We seek the pressure at which the mean nearest-neighbour distance of TaNb5N6 (R32) reaches 2.2289 Å within 0.0010 Å, using calculations with PET-OMat-S in UPET. Calculations are available only at 0, 3, 6 and 9 GPa.

Starting at 0 GPa, the result is 2.2355 Å. Because pressure usually brings the atoms closer together, a value that is too high calls for 3 GPa. This gives 2.2289 Å. The result matches the target of 2.2289 Å within tolerance, and no further runs are needed.